Selecting crystals of space group R-3 by their mean nearest-neighbour distance

The aim was to find which of 10 crystals of space group R-3 has a mean nearest-neighbour distance of 2.75 Å, within 0.04 Å. Candidates were calculated one after another using r2SCAN+rVV10 in the unnamed code. The mean atomic mass of each candidate is already known and is listed below.

```
candidate  mean atomic mass (u)
La2O3                      65.2
FeCuC2O6                   23.9
CrI3                      108.2
Si                         28.1
Al2O3                      20.4
Ag2ReCl6                   68.3
ZnFeC2O6                   24.1
La2MgMnO6                  45.3
MgSnO3                     38.2
MgTiO3                     24.0
```

Among crystals of space group R-3, a higher mean atomic mass mostly goes with a larger mean nearest-neighbour distance, according to earlier results. We use this to guide the search.

For the first candidate, La2O3, the mean nearest-neighbour distance came out as 2.38 Å.

With the result below the target, we turned to CrI3, whose mean atomic mass of 108.2 u is higher. It yielded 2.73 Å.

It is therefore the crystal that was looked for. The search required two runs.